The question is at which strain along [0001] under uniaxial stress the volume per atom of CuPt (R-3m) reaches 14.14 Å³, within 0.01 Å³. Calculations with PBE in VASP answer it. Runs are possible only at the following settings: -1, 0, +1 and +2 %.

The first setting is −1 %. It yields 13.93 Å³.

Status: the value is too low. Known relation: stretching a crystal usually gives it more volume. Next setting: 0 %. Result: 14.00 Å³.

The last two results define a straight line. It meets the target near +2.0 %. The next run is at +2 %, the nearest available setting, and gives 14.14 Å³.

This value is within the tolerance around the target of 14.14 Å³. The search is complete after three runs.